Finding the strain along [001] under uniaxial stress at which TiRh (P4/mmm) reaches a wanted uniaxial stress

Using Quantum ESPRESSO 7.5 with LDA, we search for the strain along [001] under uniaxial stress at which the uniaxial stress of TiRh (P4/mmm) equals 4.8 GPa, allowing 0.4 GPa. Runs can be performed at -3, -1.5, +1.5 and +3 %, but not at any intermediate setting.

A first run at +1.5 % gives 2.3 GPa. Because more stretching needs more tensile stress, a value that is too low points toward +3 %. That run gives 4.7 GPa. This lies within the tolerance, which completes the search.